Which of 9 crystals of space group P3m1 has a minimum optical phonon frequency of 23.94 cm⁻¹, within 0.60 cm⁻¹? We calculate the minimum optical phonon frequency with r2SCAN+rVV10 in VASP, one candidate after another. For each candidate, the mean nearest-neighbour distance is already known from earlier calculations:

| candidate | mean nearest-neighbour distance (Å) |
|---|---|
| BAs | 1.94 |
| Ga4TeSe3 | 2.47 |
| MgCdHgSe3 | 2.61 |
| AlGa2SbAs2 | 2.48 |
| Al4Se3S | 2.41 |
| TiSiC2 | 1.91 |
| Hf3Se5S | 2.64 |
| Hf2Se3S | 2.62 |
| Ga3InSe3S | 2.47 |

Among crystals of space group P3m1, a larger mean nearest-neighbour distance mostly goes with a lower minimum optical phonon frequency, according to earlier results. The search uses this to pick the next candidate.

1. The search starts at Ga4TeSe3, whose minimum optical phonon frequency is 14.62 cm⁻¹.
2. Since the result is too low, the next candidate has a smaller mean nearest-neighbour distance. We choose Al4Se3S (2.41 Å) and obtain 23.57 cm⁻¹.

This crystal is the one the search looks for, so it ends here.